## Finding the biaxial strain in the (0001) plane that gives La2O3 (P-3m1) a chosen mean nearest-neighbour distance

Let me now determine at which biaxial strain in the (0001) plane the mean nearest-neighbour distance of La2O3 (P-3m1) equals 2.407 Å to within 0.002 Å. I calculate it with PBEsol, running VASP. The runs I have available cover -2.4, -1.6, -0.8 and 0 % and nothing in between.

To start, I take 0 % and get 2.418 Å. The value so far is too high. Since stretching a crystal usually moves its atoms apart, I move to -0.8 %, which gives 2.406 Å. This is close enough to the target of 2.407 Å, and the search ends after two runs. Interpolating between the runs, I would expect exactly 2.407 Å at about -0.733 %.